The goal here is to find the strain along [111] under uniaxial stress at which Zr3Cu (Cu3Au type) has a volume per atom of 20.037 Å³, within 0.006 Å³. We answer this with PET-OMat-S, using UPET 0.3.1. The set of allowed settings is limited to -1.5, -1, -0.5 and 0 %.

We start at 0 %. This gives 20.087 Å³.
We know that stretching a crystal usually gives it more volume. With the current value too high, this points to -0.5 % as the next setting, which gives 20.055 Å³.
If we draw a straight line through the last two results, it meets the target at roughly -0.78 %. We use the closest setting, -1 %, and obtain 20.023 Å³.
The target 20.037 Å³ lies between the results for -1 % and -0.5 %, which are neighbouring settings, but neither result is within the tolerance. The closest is -1 %, with 20.023 Å³. A straight line between the two results reaches the target at about -0.78 %.